**Finding the biaxial strain in the plane normal to [001] at which Te (P3_121) reaches a chosen shortest interatomic distance**

Using the unnamed code with PBE, several runs were made to find the biaxial strain in the plane normal to [001] at which Te (P3_121) has a shortest interatomic distance of 2.865 Å, allowing a difference of 0.001 Å. It should be kept in mind that runs are possible only at -2.56, 0, +0.17, +0.61, +1.64, +3.38, +3.71 and +3.84 %.

The value at 0 %, the first setting tried, is 2.889 Å. The value is above the target. Since a single run does not show the direction, a second run at +0.17 % is needed, and it gives 2.888 Å. The last two results suggest, using a straight line, that the target lies at about +4.08 %. The run at +3.84 %, the nearest available setting, gives 2.862 Å. Drawing a straight line through the last two results puts the target at about +3.42 %. The closest available setting is +3.38 %, and there the value is 2.865 Å. This is within the tolerance of the target, so the search ends here.